## Target density of ZnHg2Te3 (Imm2) and the biaxial strain in the (010) plane that yields it

This section determines the biaxial strain in the (010) plane that gives ZnHg2Te3 (Imm2) a density of 7.52 g/cm³, within 0.01 g/cm³, from LDA calculations in VASP. The available settings are limited to -0.75, 0, +0.75 and +1.5 %.

Our starting point is -0.75 %, with a result of 7.58 g/cm³. So far the result is too high. From physics, stretching a crystal usually lowers its density. This points to +0.75 %, and the run gives 7.46 g/cm³. A straight line through the last two runs reaches the target at about 0.00 %. The nearest available setting is 0 %, which gives 7.52 g/cm³. This satisfies the tolerance, and the search concludes.